At what share of I replaced by Br does Cs4ZrHfI12 (R-3m) have a volume per atom of 43.75 Å³, within 0.40 Å³? Calculations with PET-OMat-S+D3(BJ) in UPET answer this. Of all possible settings, only 0, 33.3, 41.7, 91.7 and 100 % are covered by calculations.

The search begins at 33.3 %, with a result of 41.21 Å³. The result falls short of the target. To find the direction, a second run follows at 91.7 % and yields 36.63 Å³.

On a straight line through the previous two results the target falls at about 0.9 %. Running at 0 %, the nearest setting, gives 43.54 Å³. With that, the result lies within the tolerance, and the search stops after three runs.

Listed in order of execution, the runs are as follows.

<table>
<tr><th>share replaced (%)</th><th>volume per atom (Å³)</th></tr>
<tr><td>33.3</td><td>41.21</td></tr>
<tr><td>91.7</td><td>36.63</td></tr>
<tr><td>0</td><td>43.54</td></tr>
</table>